Calculations with PET-OMat-S in UPET were run on one candidate at a time to find which of 8 crystals that contain silicon had a Young's modulus of 208 GPa, within 10 GPa.

For each candidate, volume per atom was available from earlier calculations and is shown here.

| candidate | structure | volume per atom (Å³) |
|---|---|---|
| Hf2Si2Ge3C | Fmm2 | 18.9 |
| RuMoSi | half-Heusler | 16.3 |
| TaMoSi3Ge | P4mm | 14.6 |
| Fe2Ni2Pt5Si | P4/mmm | 13.8 |
| Si3Ge2PbC2 | Pm | 17.0 |
| Lu2Pd2Si | P4/mbm | 19.6 |
| SiC | P-6m2 | 11.1 |
| NiIr3Si2Ge2 | Pm | 14.8 |

Among crystals that contain silicon, a larger volume per atom had mostly gone with a lower Young's modulus in earlier results, and the choice was guided by this.

The first calculation, for TaMoSi3Ge, gave 325 GPa.

Being too high, the value called for a crystal with a larger volume per atom. Si3Ge2PbC2, at 17.0 Å³, was chosen and gave 92 GPa.

A straight line through the last two results gave about 15.8 Å³ for the volume per atom at the target. The candidate left closest to this was RuMoSi, at 16.3 Å³, and it gave 209 GPa.

With a result within the tolerance around the target of 208 GPa, this crystal was taken as the match after three runs.